### Finding the share of Mo replaced by W that gives TaMo3CN3 (P3m1) a wanted elastic constant C12

The question here concerns TaMo3CN3 (P3m1): what share of Mo replaced by W brings its elastic constant C12 to 242 GPa, give or take 2 GPa? Calculations with PET-OMat-S, carried out in UPET 0.3.1, provide the answer. In answering it, we can draw only on calculations at 0, 33.3, 66.7 and 100 %, the settings at which runs are possible.

A first calculation at 33.3 % returns 212 GPa. Because the value falls short of the target and one point alone does not reveal the trend, we add a run at 100 %, which yields 242 GPa. That is within the tolerance around the target of 242 GPa, which brings the search to an end.